We want to find, among 9 films with (11-20) faces that contain tellurium, a crystal with a band gap of 1.32 eV, allowing 0.10 eV either way. The band gap is calculated one candidate after another with HSE06 in the unnamed plane-wave code. We start from what earlier calculations have already established, namely the mean nearest-neighbour distance of each candidate, given in the table that follows.

| candidate | crystal structure | film | mean nearest-neighbour distance (Å) |
|---|---|---|---|
| Sc6TeO12(11-20) | R-3 | 9.2 Å | 1.9585 |
| GaBiTeO6(11-20) | P312 | 5.2 Å | 1.8817 |
| Pb5Te3Se2(11-20) | R-3m | 6.7 Å | 2.8940 |
| Zn2Cd3Te3S2(11-20) | R3m | 4.3 Å | 2.5034 |
| MgTe(11-20) | NiAs type | 6.3 Å | 2.7961 |
| Mg2Zn3TeSe4(11-20) | R3m | 6.2 Å | 2.4742 |
| Zn2BeTeSe2(11-20) | P3m1 | 4.0 Å | 2.3001 |
| Mg2CdHgTe4(11-20) | P3m1 | 6.9 Å | 2.7569 |
| Zn4CdTeSe4(11-20) | R3m | 4.1 Å | 2.4286 |

Earlier results for films with (11-20) faces that contain tellurium show that mean nearest-neighbour distance and band gap mostly move in opposite directions, so that a larger mean nearest-neighbour distance tends to go with a smaller value of band gap. We use this to guide the choice among the candidates. First we calculate Zn4CdTeSe4(11-20) and obtain a band gap of 3.23 eV. This is too high, so we turn to a crystal with a larger mean nearest-neighbour distance: Pb5Te3Se2(11-20), whose mean nearest-neighbour distance is 2.8940 Å. It gives 0.55 eV. A linear estimate from the last two points places the target at a mean nearest-neighbour distance of roughly 2.7603 Å. We therefore take Mg2CdHgTe4(11-20) (2.7569 Å), the nearest of those left, and obtain 2.55 eV. If the last two results are joined by a straight line, the target falls at a mean nearest-neighbour distance of about 2.8412 Å. The remaining candidate closest to this is MgTe(11-20), with 2.7961 Å, and we find 1.67 eV. Having completed four runs, we can state the outcome of the exercise. The rule of the search, read against the results obtained, requires a mean nearest-neighbour distance between 2.7961 Å and 2.8940 Å if the crystal is to reach 1.32 eV. Since none of the remaining candidates has a mean nearest-neighbour distance in that range, the search stops here without a match, the nearest result being 1.67 eV for MgTe(11-20).